Picking a crystal with a set band gap from crystals of three elements

Among 12 crystals of three elements, which one reaches a band gap of 0.6 eV, within 0.1 eV? Candidates are calculated one by one with PBEsol+D3(BJ) in SIESTA. Before these runs, all structures were relaxed with PBE+D3(BJ). For all candidates, the mean atomic mass is known beforehand:

```
candidate	structure	mean atomic mass (u)
AlB2N3	P6_3/mmc	15.10
SnSeS	C2/m	76.58
SbSeI	Pnma	109.21
GaInSe2	P-3m1	85.62
Ga4Se3S	P3m1	68.48
GaIn3Se4	P3m1	91.26
MgCdCl4	C2/m	46.42
BiSb5Te9	Cm	131.08
BiSbSe3	R3m	113.53
Sn4SeS7	Cm	64.85
Al4Se3S3	P2/m	44.10
Sn3SeS5	R3	66.16
```

The choice is guided by a trend seen in earlier results for crystals of three elements: a higher mean atomic mass mostly goes with a smaller band gap. For AlB2N3, the first candidate, the calculation gives 2.3 eV. Since the result is above the target, I picked Sn3SeS5, with a higher mean atomic mass of 66.16 u, and got 0.9 eV. The last two results, joined by a straight line, reach the target at a mean atomic mass of about 77.10 u. So next is SnSeS, with 76.58 u, giving 0.6 eV. Done: SnSeS gives 0.6 eV, close enough to 0.6 eV, after three runs.